# Finding the share of Se replaced by S at which BiSbTe2Se (single layer) reached a chosen mean nearest-neighbour distance

Using PBEsol in GPAW, we searched for the share of Se replaced by S at which the mean nearest-neighbour distance of BiSbTe2Se (single layer) came to 2.9566 Å, within 0.0020 Å. Because runs were possible at 0, 25, 50, 75 and 100 % only, the search was restricted to this set of settings.

The search began at 25 %, with a result of 2.9299 Å.

The value was below the target. Since one run could not show the direction, a second run was made at 75 %, which gave 2.9123 Å.

Since the last step went in the wrong direction, the next run was made on the other side, at 0 %, and gave 2.9571 Å.

This was close enough to 2.9566 Å: 0 % gave 2.9571 Å, and the search was finished after three runs.